## Tuning the lattice parameter a of Sn (I4_1/amd) by share of Sn replaced by Al

At which share of Sn replaced by Al does the lattice parameter a of Sn (I4_1/amd) reach 5.8916 Å, within 0.0040 Å? I answer this question with calculations using PBE in VASP. Calculations are available only at the following settings: 0, 3.12, 6.25 and 12.5 %.

I started the search at 12.5 %, where the value comes out as 5.8598 Å. I began at one end of the range of settings, and the result there was too low. All remaining candidates lie on the opposite side, so the second run uses 6.25 %. It gives 5.8889 Å. This lies within the tolerance of the target, so I end the search here, after two runs.